Candidates for a given effective hole mass among crystals of 5 elements

The question addressed is which of 13 crystals of 5 elements has an effective hole mass of 0.507 mₑ, within 0.050 mₑ. The effective hole mass is calculated one candidate at a time with r2SCAN in the unnamed plane-wave code.

Earlier calculations provide the band gap of every candidate, as shown below.

| candidate | structure | band gap (eV) |
|---|---|---|
| AlGa2Cd3Sb3Te3 | Cm | 0.641 |
| SnP2H5CI3 | Amm2 | 1.317 |
| BaCaWPbO6 | I-4 | 3.117 |
| Y2BiSb3Br2O8 | I4mm | 1.185 |
| Al2InB3SbAs5 | Cm | 0.568 |
| CdCu2SiSeS3 | Cm | 1.243 |
| MgZn4HgSe2S4 | Cm | 1.536 |
| Y2Bi3SbBr2O8 | I4mm | 1.520 |
| Cs2Ag2SiGeO6 | C2 | 2.005 |
| LaZrAlPbO6 | F-43m | 3.596 |
| Sc4AlGa2InN8 | P2/m | 1.332 |
| La2HSeSF | P3m1 | 2.317 |
| Sc4AlGaIn4N10 | Pm | 2.176 |

The selection is guided by a trend seen in earlier results for crystals of 5 elements: where the band gap is larger, the effective hole mass is mostly larger as well. A first calculation was made for LaZrAlPbO6, giving 0.879 mₑ. Since the result was too high, BaCaWPbO6 was chosen next for its smaller band gap of 3.117 eV. A value of 1.430 mₑ was obtained. The result for BaCaWPbO6 moved away from the target, against the rule of thumb, so the band gap is evidently not all that counts. The search was continued. Since the result was too high, CdCu2SiSeS3 was chosen next for its smaller band gap of 1.243 eV. A value of 0.537 mₑ was obtained. With this result, the crystal sought is identified, and the search is stopped.